Search for a target effective electron mass among crystals of space group Pm

The aim is to identify, among 9 crystals of space group Pm, a crystal whose effective electron mass is 0.35 mₑ to within 0.02 mₑ. Candidates are calculated one after another with LDA using GPAW 26.7.0. Before the present calculations, each structure was relaxed with r2SCAN+D3(BJ).

Earlier calculations give the following values of minimum direct gap for the candidates.

```
candidate   minimum direct gap (eV)
In4TeSeS2                      0.38
Sb4Se3S3                       0.91
GaIn3S4                        0.68
GaIn3Se3S                      0.35
HfPtSe2S2                      0.64
ZrSeS2                         0.78
ZrPtSe2S2                      0.59
ZrHfSn2S8                      1.14
W2Mo2TeSe7                     1.11
```

Among crystals of space group Pm, a larger minimum direct gap has mostly gone with a larger effective electron mass in earlier results, and the search uses this as a guide. For GaIn3Se3S, the first crystal calculated, the effective electron mass is 0.08 mₑ. Since the result is below target, HfPtSe2S2 is chosen for its larger minimum direct gap of 0.64 eV. It gives 0.40 mₑ. The straight line through the two most recent results reaches the target at a minimum direct gap of about 0.59 eV. ZrPtSe2S2, whose minimum direct gap of 0.59 eV is nearest, yields 0.36 mₑ. The search therefore ends with this crystal, having required three runs in total.